Screening crystals of three elements for a target maximum zone-centre phonon frequency without LO shift

The task is to find, among 11 crystals of three elements, a crystal whose maximum zone-centre phonon frequency without LO shift is 960.7 cm⁻¹, with a tolerance of 30.0 cm⁻¹. Each candidate is calculated in turn using SevenNet-l3i5 in SevenNet. For each candidate we already know the mean atomic mass, as listed below.

```
candidate  structure  mean atomic mass (u)
Al5AsP4         Imm2                 33.37
CrMoC2          Pmm2                 42.99
GaCo2As         P2_1                 65.63
NiAuSn8         C222                120.53
HfTaSi          Pnma                129.17
BaHgS2          R-3m                100.51
TiSiO4        P6_3mc                 23.32
CaGaO         P4/nmm                 41.93
SiCO4         I4_1md                 17.35
Li7InO4         C2/m                 18.95
Si4GeSn         Imm2                 50.61
```

Since earlier results for crystals of three elements show the maximum zone-centre phonon frequency without LO shift mostly to be lower when the mean atomic mass is higher, the candidates are chosen with this in mind. The first candidate is Si4GeSn, whose maximum zone-centre phonon frequency without LO shift comes out as 431.5 cm⁻¹. The result is below the target. We therefore move to a lower mean atomic mass and take Li7InO4 (18.95 u), which gives 808.9 cm⁻¹. As the result lies below the target, the next choice is SiCO4, with a lower mean atomic mass of 17.35 u. It gives 2542.8 cm⁻¹. At this point the search stops. To fit, a crystal would need a mean atomic mass somewhere between 17.35 u and 18.95 u, as the rule behind the search and the values obtained so far suggest. None of the untried candidates has a mean atomic mass in that interval. The nearest value was 808.9 cm⁻¹, for Li7InO4.